The task is to find, among 10 films that contain calcium, one whose surface energy is 0.532 J/m² to within 0.020 J/m². Each candidate is calculated in turn with SevenNet-0 in SevenNet 0.13.0.

From earlier calculations we already know the mean nearest-neighbour distance of every candidate. These values are collected in the following table.

| candidate | crystal structure | film | mean nearest-neighbour distance (Å) |
|---|---|---|---|
| CaZrO3(100) | Pnma | 11.6 Å | 2.11 |
| SrCa3(111) | Cu3Au type | 9.7 Å | 3.93 |
| Ca2CuO3(100) | Immm | 4.8 Å | 2.01 |
| Ca4Bi2O(100) | I4/mmm | 9.4 Å | 2.70 |
| SrCaCdPt2(010) | Imm2 | 5.8 Å | 2.76 |
| CaMnSi(100) | P4/nmm | 5.9 Å | 2.53 |
| CaClF(11-20) | P6_3/mmc | 5.9 Å | 2.39 |
| CaZn2Si2(100) | Imm2 | 4.1 Å | 2.64 |
| CaRuO3(100) | Pnma | 5.5 Å | 2.00 |
| CaGe2(10-10) | P6_3mc | 10.4 Å | 2.68 |

Earlier calculations on films that contain calcium show that the surface energy mostly decreases as the mean nearest-neighbour distance increases. This rule, which we apply only to films that contain calcium, guides the choice. Our first choice is CaMnSi(100), which gives 0.944 J/m². Too high. We therefore choose Ca4Bi2O(100), whose mean nearest-neighbour distance is larger (2.70 Å), and find 0.534 J/m². That matches the target of 0.532 J/m², and the search is complete.